Among 13 crystals that contain oxygen, the task is to identify a crystal whose minimum direct gap equals 8.7 eV within 0.2 eV. Each candidate in turn is calculated with r2SCAN+D3(BJ) in VASP.

The following table gives the mean atomic mass of each candidate, which is known beforehand.

```
candidate,structure,mean atomic mass (u)
LaAl2BiO6,P4_2/mcm,50
Li2Bi2SO3,Imm2,64
In2Ge2O7,C2/m,44
H2O,C222_1,6
KLaO2,R-3m,53
Bi2O3,Fd-3m,93
BPO4,I-4,18
Bi2Te2O,P4/nmm,138
As2O3,Fdd2,40
ZnSnO3,R3m,46
PtO2,CdI2 type,76
MgCd2SnO4,Amm2,54
MgCdH4O4,C2/m,20
```

Earlier results suggest a useful rule for crystals that contain oxygen: where the mean atomic mass is higher, the minimum direct gap is mostly smaller. The search followed this rule in choosing candidates. As a starting point, Bi2O3 is calculated, giving a minimum direct gap of 3.0 eV. Since the result lies below the target, the next candidate should have a lower mean atomic mass. This is BPO4, with 18 u, and its calculation gives 8.6 eV. The result agrees with the target of 8.7 eV within the tolerance, and the search among the crystals ends here.